Finding the right biaxial strain in the (0001) plane for a target volume per atom in NaLiTe2 (P6_3/mmc)

My question here is simple: what biaxial strain in the (0001) plane brings the volume per atom of NaLiTe2 (P6_3/mmc) to 26.917 Å³, give or take 0.070 Å³? To find out, I ran PBEsol calculations in GPAW. The settings available to me were limited to -1.5, -0.75, 0, +0.75 and +1.5 %.

The first calculation, at 0 %, comes out at 27.321 Å³. So far the value was too high. It is well established that stretching a crystal usually gives it more volume, so the next setting to try was −1.5 %, and it gave 26.613 Å³. Fitting a straight line to the last two runs points to about −0.86 %. The nearest setting, −0.75 %, gives 26.965 Å³. This is within the tolerance, so the search is over.